Among 9 crystals that contain gallium, which one has a cohesive energy of 3.487 eV/atom to within 0.080 eV/atom? We calculate the cohesive energy with RPA@HF in VASP 6.6.1, taking one candidate at a time. These calculations start from structures relaxed with r2SCAN, not with the method used for the properties themselves. The mean atomic mass of each candidate is already known and is listed in the table below.

```
candidate           mean atomic mass (u)
Li3Al2GaO6 (Cm)                       20
Ga2Se3 (Imm2)                         75
AgGaS2 (P3m1)                         60
Ga2Te3 (Imm2)                        104
Ga2S3 (Imm2)                          47
GaAlN2 (P3m1)                         31
GaN (wurtzite)                        42
GaSb (zinc blende)                    96
GaAgO2 (P3m1)                         52
```

Earlier results for crystals that contain gallium show that those with a higher mean atomic mass mostly have a lower cohesive energy. We use this to guide the choice among the candidates.

1. The first candidate is AgGaS2. Its cohesive energy is 3.052 eV/atom.
2. To raise the value, the next candidate is Ga2S3, with a lower mean atomic mass, namely 47 u. Its result is 3.470 eV/atom.

Since the result falls within the tolerance, the search ends with this crystal.